Calculations with PBE in VASP are used to find the biaxial strain in the (001) plane at which the volume per atom of Ti2BrN (Pmm2) equals 14.16 Å³ within 0.02 Å³. The available settings are -0.75, 0, +0.75 and +1.5 %. No other setting can be run.

First, 0 %: the run gives 14.30 Å³. It is known that stretching a crystal usually gives it more volume. Because the current value is too high, the next run used -0.75 % and obtained 14.15 Å³. Since the result is within the tolerance, the search ends. Exactly 14.16 Å³ would fall near -0.700 %, interpolated from the runs.